Problem: at which strain along [11-20] under uniaxial stress does the maximum zone-centre phonon frequency without LO shift of AlN (wurtzite) reach 728.5 cm⁻¹, within 0.4 cm⁻¹? Calculations with PET-MAD-S 1.6 in UPET 0.3.1 answer this. The set of settings for which results can be obtained is limited to -1, 0, +1 and +2 %.

A first calculation at 0 % returns 733.6 cm⁻¹. This is too high. One run does not show which way to go, so a second run is made at +2 %. It gives 728.5 cm⁻¹. The result lies within the tolerance, and the search stops here, after two runs.